Target: a Young's modulus of 62 GPa, within 10 GPa. Candidates: 14 crystals of three elements. Method: PET-OMAD-S in UPET, one candidate per run.

Earlier calculations provide the following values of mean nearest-neighbour distance.

```
candidate  structure  mean nearest-neighbour distance (Å)
GaAuTe2         R-3m                                2.863
RbLaS2          R-3m                                3.013
KHgAs       P6_3/mmc                                2.943
AlInSe3     P6_3/mmc                                2.553
Si3Ge3Sn2        R3m                                2.455
Ti4Be3Ru       Im-3m                                2.566
Zr2TiC3       I4/mmm                                2.210
TiNbCu6         Pmm2                                2.524
Al4NiOs3       Im-3m                                2.570
MoTe3O12         R-3                                1.945
AlIn4P5        I-4m2                                2.495
KYS2            R-3m                                2.840
YSc6N7          R-3m                                2.255
Al2Cu4Pt         R3m                                2.535
```

This trend holds for crystals of three elements in earlier results: a larger mean nearest-neighbour distance mostly means a lower Young's modulus. It guides the next choice.

For Al2Cu4Pt, the first candidate, the Young's modulus is 156 GPa.

Too high, so a crystal with a larger mean nearest-neighbour distance is tried: KYS2, at 2.840 Å, which gives 71 GPa.

This crystal matches the target of 62 GPa. No further candidates are needed.